Using r2SCAN in GPAW 26.7.0, we calculate the minimum direct gap of 13 crystals that contain thallium one by one until one reaches 3.87 eV, within 0.10 eV. Earlier calculations give the formation energy for every candidate, as listed below.

| candidate | structure | formation energy (eV/atom) |
|---|---|---|
| TaTl3Se4 | I-43m | −0.7092 |
| Tl3GeF7 | P4/mbm | −2.3213 |
| AlTlTe2 | I4/mcm | −0.5609 |
| AlInTl2Se4 | I-42m | −0.7732 |
| LiTlCl3 | Fm-3m | −1.0813 |
| TaTl3O4 | I-43m | −1.6477 |
| TlPbI3 | Pnma | −0.9103 |
| SrTl2PbI6 | C2/m | −1.2708 |
| Tl2CdCl4 | I4/mmm | −1.2444 |
| TlI | Cmcm | −0.8691 |
| Rb2LuTlCl6 | P4/mmm | −2.0305 |
| TaTl3S4 | I-43m | −0.8333 |
| AlTlCu2SeS3 | P1 | −0.6195 |

Earlier data on crystals that contain thallium show a tendency that helps here. Those with a higher formation energy mostly have a smaller minimum direct gap, and the next candidate is chosen accordingly.

1. We begin with TlI. Its minimum direct gap comes out as 2.49 eV.
2. The result falls short, and the next choice is TaTl3O4, whose formation energy of −1.6477 eV/atom is lower. It yields 3.09 eV.
3. Since the result lies below the target, we turn to a crystal with a lower formation energy. This is Rb2LuTlCl6, at −2.0305 eV/atom, and it gives 1.90 eV.
4. The rule of thumb fails for Rb2LuTlCl6, whose result lies further from the target. Something besides the formation energy plays a part, and the search continues. Since the result lies below the target, we turn to a crystal with a lower formation energy. This is Tl3GeF7, at −2.3213 eV/atom, and it gives 3.88 eV.

This crystal is the one that was looked for, so the search ends here.